This brief seeks the strain along [111] under uniaxial stress that brings the volume per atom of Mo (bcc) to 15.421 Å³ within 0.007 Å³, using PET-OMAD-S in UPET. Runs can be performed only at -1.2, 0, +1.2 and +2.4 %.

The search starts at −1.2 %, which gives 15.282 Å³. 0 % is chosen next because the value is too low and stretching a crystal usually gives it more volume. It gives 15.331 Å³.

From the last two runs, a linear estimate places the target at roughly +2.2 %. The run at +2.4 %, the nearest setting, yields 15.426 Å³. That is close enough to 15.421 Å³, and the search finishes here.